The strain along [010] under uniaxial stress that gives AlGa4As5 (Cm) a chosen band gap

The task is to find a strain along [010] under uniaxial stress for AlGa4As5 (Cm). At that strain along [010] under uniaxial stress, the band gap should be 1.761 eV, within 0.009 eV. Calculations with PBE0@PBE in GPAW answer this. The structures came from an earlier relaxation. That relaxation used PBE. The settings at which a calculation may be performed are restricted to -2, -1, 0, +1 and +2 %.

The search begins at 0 %. There the value is 1.675 eV. Too low so far. One point cannot show the trend. The next run is at +2 %, and it gives 1.482 eV. A straight line through the last two runs reaches the target at about −0.9 %. The nearest available setting is −1 %. It gives 1.758 eV. The target is 1.761 eV, and this is within the tolerance. We stop here.

The table shows each run in turn. The first row is the first run made.

```
strain (%)	band gap (eV)
0	1.675
2	1.482
-1	1.758
```